### The band gap of crystals that contain sodium: looking for a match

The task is to find, among 11 crystals that contain sodium, one whose band gap equals 1.704 eV to within 0.090 eV. Candidates are calculated one after another with PBE+U, using VASP. For each candidate, the volume per atom is already known from previous calculations:

| candidate | volume per atom (Å³) |
|---|---|
| NaLaO2 (R-3m) | 16.463 |
| NaMn2InS4 (I-42m) | 25.139 |
| Na2LiCu3Cl6 (P31m) | 23.190 |
| NaMn2InTe4 (I-42m) | 36.407 |
| NaLaHf2O6 (P4/mmm) | 13.815 |
| NaLaTi2O6 (P4/mmm) | 12.183 |
| NaLi2Cu3Cl6 (P31m) | 21.775 |
| NaMn2InSe4 (I-42m) | 29.110 |
| NaLuO2 (R-3m) | 13.552 |
| NaScO2 (R-3m) | 12.012 |
| NaLaZr2O6 (P4/mmm) | 14.153 |

In crystals that contain sodium, as earlier calculations show, a larger volume per atom mostly coincides with a smaller band gap. The search takes this tendency as its guide. Beginning with NaLuO2, the band gap is found to be 3.574 eV. The last result lies above the target, which points to a crystal with a larger volume per atom. NaMn2InSe4, at 29.110 Å³, produces 1.751 eV. With this value close to 1.704 eV, the search has found its crystal after two runs.